Screening crystals that contain carbon for a target shear modulus

Which of 17 crystals that contain carbon has a shear modulus of 165 GPa, within 5 GPa? We calculate the shear modulus one candidate at a time with PET-MAD-S 1.6 in UPET.

Earlier calculations provide the formation energy for every candidate, as summarised below.

```
candidate           formation energy (eV/atom)
HfSi3Ge2C2 (Cmm2)                       0.1391
Si7C3 (R3m)                             0.1879
VC (rock salt)                         -0.5849
Si6Ge4SnPbC4 (Pm)                       0.3900
Ta2Nb2Mo2C3 (C2/m)                     -0.4844
TaSi4C5 (Imm2)                         -0.1676
ScTaC2 (R-3m)                          -0.8409
SiSn3C4 (P-43m)                         0.5365
Ta4V3C7 (R-3m)                         -0.6586
Ti4CN3 (C2/m)                          -1.7915
Nb2VCN2 (I4/mmm)                       -1.0105
Nb4P3C (P3m1)                          -0.7701
ZrHfW2C2 (P3m1)                        -0.4508
TaWSiC (P3m1)                          -0.2654
Ti3Mo3C2N4 (P3m1)                      -0.9134
Hf3TaWC5 (Imm2)                        -0.8129
Ta2CS (P6_3/mmc)                       -0.8888
```

For crystals that contain carbon, earlier results indicate that the shear modulus is mostly lower where the formation energy is higher, and the search made use of this.

We begin with Ta4V3C7, which gives 157 GPa.

This is too low, so a crystal with a lower formation energy comes next: Nb4P3C, whose formation energy is -0.7701 eV/atom. It gives 93 GPa.

With Nb4P3C, the result moves away from the target despite the rule of thumb, so the formation energy is not the only factor. The search goes on. With the result too low, the search moves to Nb2VCN2, whose formation energy of -1.0105 eV/atom is lower, and obtains 108 GPa.

To raise the result, we choose a crystal with a lower formation energy, Ti4CN3 at -1.7915 eV/atom, which gives 164 GPa.

Since this result lies within the tolerance, the crystal is the one sought, and no further candidates were needed.